Target: a maximum zone-centre phonon frequency without LO shift of 634 cm⁻¹, within 20 cm⁻¹, from a pool of 8 crystals that contain germanium. Each run covers one candidate, using r2SCAN in the unnamed code. The table below lists the mean atomic mass of each candidate, which is already known.

| candidate | mean atomic mass (u) |
|---|---|
| Cd2SiGeN4 (I-4) | 48 |
| GeO2 (rutile) | 35 |
| Ge5SnN8 (R-3m) | 42 |
| GePb3O4 (I4mm) | 95 |
| Si3Ge2SnC2 (P3m1) | 47 |
| MgGeSb2 (I-42d) | 85 |
| Si2Ge3Pb (I-4m2) | 80 |
| Ge3C (P3m1) | 57 |

The choice is guided by earlier results for crystals that contain germanium: where the mean atomic mass is higher, the maximum zone-centre phonon frequency without LO shift is mostly lower.

Starting from Ge5SnN8, the calculated maximum zone-centre phonon frequency without LO shift is 828 cm⁻¹. Above target, so we choose a higher mean atomic mass. Cd2SiGeN4 (48 u) gives 857 cm⁻¹. Against expectation, Cd2SiGeN4 took the value away from the target. Clearly more than mean atomic mass matters here, and the search goes on. With the result too high, we turn to Si2Ge3Pb, which has a higher mean atomic mass (80 u). Result: 379 cm⁻¹. A linear estimate based on the last two results gives a mean atomic mass of about 63 u. Of the remaining crystals, Ge3C is closest at 57 u, and its result is 622 cm⁻¹. This crystal is the one sought, so the search ends after four runs.